The question is at which pressure the volume per atom of Si3Ge3PbC (R3m) reaches 20.9 Å³, within 0.1 Å³. Calculations with GFN1-xTB in tblite answer it. Calculations can be performed at 0, 1.5, 3 and 6 GPa and at no other setting.

The first setting is 3 GPa. It yields 20.5 Å³. The last result was too low. It follows from physics that pressure lowers the volume per atom. The search accordingly proceeds to 0 GPa. The run gives 21.2 Å³. A linear estimate from the last two runs gives about 1.3 GPa. The closest setting available is 1.5 GPa. The run there gives 20.9 Å³. This lies within the tolerance. The search ends after three runs.

All runs from this protocol are collected in the following table. They appear in the order of execution.

| pressure (GPa) | volume per atom (Å³) |
|---|---|
| 3 | 20.5 |
| 0 | 21.2 |
| 1.5 | 20.9 |